**A prescribed mean nearest-neighbour distance for Ge (diamond) and the strain along [001] under uniaxial stress required to reach it**

The aim is to find the strain along [001] under uniaxial stress that brings the mean nearest-neighbour distance of Ge (diamond) to 2.445 Å, within 0.001 Å. This is done by a sequence of calculations with Tersoff in LAMMPS. The settings open to calculation are restricted to -1, 0, +1 and +2 %.

A first calculation is made at 0 %, giving 2.449 Å. Because the current result is too high and stretching a crystal usually moves its atoms apart, the search proceeds to -1 %. The value found there is 2.445 Å. The deviation from the target of 2.445 Å is within the tolerance, so the search stops here, after two runs in all.